Search among 16 crystals that contain aluminium for one with a transverse speed of sound of 2.8 km/s, with a tolerance of 0.1 km/s. The transverse speed of sound of each candidate is calculated in turn, with PET-MAD-S 1.6 in UPET 0.3.1.

Previous calculations give these mean nearest-neighbour distances for the candidates.

```
candidate    structure  mean nearest-neighbour distance (Å)
AlGa3In2N6        P31m                                1.950
Al3GaBi2SbP         Cm                                2.531
Al3Ga2InPN5         Cm                                1.968
Al6InAs6P         Imm2                                2.458
Al2RhRu        Heusler                                2.583
GaAlP2           P-4m2                                2.365
Al5Sb3As2          R3m                                2.550
Al3Ga3AsP5        P3m1                                2.377
AlW3C2        P6_3/mmc                                2.231
Sc4AlN5           R-3m                                2.189
YAl2InN4          P2/m                                2.142
Al6As5P             Pm                                2.431
Al3GaP4             Pm                                2.367
AlGaIn2Sb4         R3m                                2.705
AlGa2SbAs2       I-4m2                                2.504
Al2CuAg2          Immm                                2.648
```

Previous data on crystals that contain aluminium link a larger mean nearest-neighbour distance to a lower transverse speed of sound in most cases, and that steers which candidate comes next.

For YAl2InN4, the first candidate, the calculated transverse speed of sound is 4.6 km/s.

The result lies above the target, so the search moves to a larger mean nearest-neighbour distance. Al3GaBi2SbP, at 2.531 Å, gives 2.4 km/s.

The linear estimate from the last two results is a mean nearest-neighbour distance of about 2.460 Å. Of the crystals left, Al6InAs6P, at 2.458 Å, is nearest, and it gives 3.2 km/s.

A linear estimate from the last two results places the target near a mean nearest-neighbour distance of 2.495 Å. The closest remaining candidate is AlGa2SbAs2 (2.504 Å), which gives 2.8 km/s.

Close enough to 2.8 km/s. This crystal is the one, found after four runs.